## A target change in volume per atom among germanium-doped crystals

Below, 9 germanium-doped crystals are examined one at a time until one has a change in volume per atom within 0.1 % of −0.6 %. Each change in volume per atom is calculated with PBEsol in VASP 6.6.1. We already have the distance to the site's neighbours of every candidate from earlier calculations. These values are:

```
candidate,crystal structure,defect,mean distance to neighbours (Å)
AlGa3In2Sb6,Pmm2,"Ge-doped, cell of 24 atoms",2.509
Ga4As3N,P-43m,"Ge-doped, cell of 32 atoms",2.441
NbMoAs2,P-3m1,"Ge-doped, cell of 32 atoms",2.599
AlGa2N3,Cmc2_1,"Ge-doped, cell of 24 atoms",1.924
HgSiN2,R3m,"Ge-doped, cell of 28 atoms",1.745
HfCo2Si2,I4/mmm,"Ge-doped, cell of 25 atoms",2.291
Na3AsS4,I-43m,"Ge-doped, cell of 32 atoms",2.226
Ti2AlN,P6_3/mmc,"Ge-doped, cell of 32 atoms",2.870
Si,diamond,"Ge-doped, cell of 32 atoms",2.391
```

We rely on a trend seen in earlier results for germanium-doped crystals. Those with a larger distance to the site's neighbours mostly have a smaller change in volume per atom.

The first candidate is Ge-doped NbMoAs2, whose change in volume per atom comes out at 0.0 %. The value is too high, which points to a larger distance to the site's neighbours. The next choice, Ge-doped Ti2AlN at 2.870 Å, yields −0.6 %. That matches the target of −0.6 %, so this crystal is the one sought.